Here is a search problem. Which of these 12 crystals of space group Pmm2 has a maximum zone-centre phonon frequency without LO shift of 593 cm⁻¹ to within 9 cm⁻¹? We answer it with UPET at the PET-OMat-S level, one candidate after another. To guide the choice, we use the mean atomic mass, which is known for all candidates:

| candidate | mean atomic mass (u) |
|---|---|
| In4Sb2AsP | 101 |
| ZrHf2TiSi4 | 76 |
| BaCrTeS | 87 |
| Zr3Ta3Sb2 | 133 |
| In3Ni2Cu2Sn | 88 |
| TiTaCN | 64 |
| KLuTeSe | 105 |
| HfTaAl4Co6 | 68 |
| Zr3Cd2Ag3 | 103 |
| Cu5AgPtRu | 90 |
| TiNbW2Si4 | 78 |
| Co2Ni3Pd2Pt | 88 |

Among crystals of space group Pmm2, a higher mean atomic mass has mostly gone with a lower maximum zone-centre phonon frequency without LO shift in earlier results, which tells us where to look.

Our first calculation is for KLuTeSe, and it gives a maximum zone-centre phonon frequency without LO shift of 174 cm⁻¹. This is too low, so a crystal with a lower mean atomic mass is chosen next: TiTaCN, with a mean atomic mass of 64 u. It gives 595 cm⁻¹. So TiTaCN is our answer, with 595 cm⁻¹. We reached it in two runs.